Calculations with PBEsol in VASP 6.6.1 were run for Bi2SeO2 (I4/mmm) to find the strain along [001] under uniaxial stress giving a density of 9.43 g/cm³, within 0.02 g/cm³. Runs could be carried out only at 0, +1.5, +3 and +4.5 %.

A first run was made at 0 %. It gave 9.63 g/cm³.
So far the value had been too high. It is established that stretching a crystal usually lowers its density, so +1.5 % was chosen for the next run, and it gave 9.55 g/cm³.
The result improved but still missed the target, so the search moved further, to +3 %, giving 9.46 g/cm³.
Since the last step had not gone far enough, the next run was at +4.5 %. The result was 9.37 g/cm³.
The target of 9.43 g/cm³ lay between the results for +3 % and +4.5 %, but neither came within the tolerance. The closest was +3 %, with 9.46 g/cm³. A straight line between the two results reached the target at about +3.5 %.